This entry follows a search through 10 crystals of space group R-3m that contain aluminium for a Young's modulus of 96 GPa, within 8 GPa. Each candidate is calculated in turn with PET-MAD-S 1.6, using UPET 0.3.1. From earlier calculations, the candidates have the following values of formation energy:

```
candidate  formation energy (eV/atom)
AlCu2Ag                         -0.06
AlRuN2                          -0.39
Mg4AlSb                         -0.17
AlCuTe2                         -0.20
Al2CS                           -0.52
MgAl7                            0.02
AlGa4N5                         -0.46
AlGaRh2                         -0.95
ZnAl4Pd                         -0.35
Y5Al2N7                         -1.65
```

The choice is guided by earlier results for crystals of space group R-3m that contain aluminium, where the Young's modulus is mostly lower when the formation energy is higher. Starting with AlGa4N5, we get 393 GPa. The result is above the target, so the next candidate should have a higher formation energy. MgAl7, with 0.02 eV/atom, comes out at 96 GPa. This is the crystal the search was after, found after two runs.